## Search over pressure for a specified lattice parameter a of CdSe (wurtzite)

The task is to find the pressure at which the lattice parameter a of CdSe (wurtzite) reaches 4.250 Å, to within 0.004 Å. Calculations with PET-OMAD-S in UPET are used to answer it. For this study, calculations are possible at 0, 1, 2 and 3 GPa and at no other setting.

We began at 0 GPa, which gives 4.302 Å. It is known that pressure usually shortens the lattice parameters. As the present value is too high, the next run uses 1 GPa, which returns 4.275 Å. Drawing a straight line through the two most recent results puts the target near 1.9 GPa. At 2 GPa, the closest available setting, the result is 4.249 Å. This is within tolerance of the target, so the search ends after three runs.

The runs described above are listed below in the order in which they were carried out.

\begin{tabular}{lr}
\hline
pressure (GPa) & a (Å) \\
\hline
0 & 4.302 \\
1 & 4.275 \\
2 & 4.249 \\
\hline
\end{tabular}